The goal is a maximum zone-centre phonon frequency without LO shift of 217.4 cm⁻¹, with a tolerance of 20.0 cm⁻¹, among 14 crystals that contain vanadium. We work through them one by one with SevenNet-l3i5 calculations in SevenNet. So before starting, here is the volume per atom of each candidate, as found in earlier calculations.

| candidate | structure | volume per atom (Å³) |
|---|---|---|
| VAlSi2S2 | P4mm | 14.628 |
| VMoC | R3m | 11.919 |
| VPd3 | Cu3Au type | 14.902 |
| V6NiGe | Pm-3 | 13.172 |
| VNi3N | Pm-3m | 10.359 |
| VAlAg4O6 | F222 | 12.543 |
| VNiAs | half-Heusler | 14.977 |
| V7WCN5 | Amm2 | 9.988 |
| VCoNiSi6 | I4mm | 13.816 |
| VMn2Al | Heusler | 12.280 |
| YVSi2 | Pmc2_1 | 17.907 |
| V2W3C2N3 | Pm | 9.889 |
| Ba2HfVO6 | P4/mmm | 13.963 |
| Ta5VN6 | P-62m | 11.328 |

Earlier results for crystals that contain vanadium show that those with a larger volume per atom mostly have a lower maximum zone-centre phonon frequency without LO shift. That gives us a way to choose the next candidate.

For the first run we take Ta5VN6 and get 661.3 cm⁻¹.

The result is above the target, so we pick a crystal with a larger volume per atom, namely VNiAs at 14.977 Å³, and get 211.8 cm⁻¹.

Since the result is within the tolerance of the target value, this is the crystal we wanted.